Goal: find the pressure at which the volume per atom of Ge5C7 (Cm) reaches 11.705 Å³, within 0.030 Å³. Calculations with r2SCAN in the unnamed code are used to answer this. Available settings for the runs: 0, 2, 4 and 6 GPa, and no others.

First run at 4 GPa: 11.809 Å³.

Because pressure lowers the volume per atom, a value that is too high means stepping toward 6 GPa. Result: 11.638 Å³.

Outcome: nothing within tolerance. Results for the neighbouring settings 4 GPa and 6 GPa lie on either side of 11.705 Å³. 6 GPa comes closest with 11.638 Å³, and a straight line between the two reaches the target at about 5.2 GPa.